At what share of Ga replaced by Ti does the lattice parameter c of AlGa3O6 (R3) come to 13.57 Å within 0.03 Å? I determined this with PBEsol calculations in Quantum ESPRESSO 7.5. The available runs cover 0, 33.3, 66.7 and 100 % and nothing in between.

The first run, at 33.3 %, gives 13.44 Å. Since the result is too low and one point gives no direction, I add a run at 100 %. It gives 13.66 Å. A straight line through the last two runs reaches the target at about 73 %. The nearest setting available is 66.7 %, which gives 13.51 Å. Neither 66.7 % nor 100 % gives a result within the tolerance, although these neighbouring settings bracket the target of 13.57 Å. 66.7 % is the closer of the two, with 13.51 Å. If the value changes linearly between them, the target lies at about 80 %.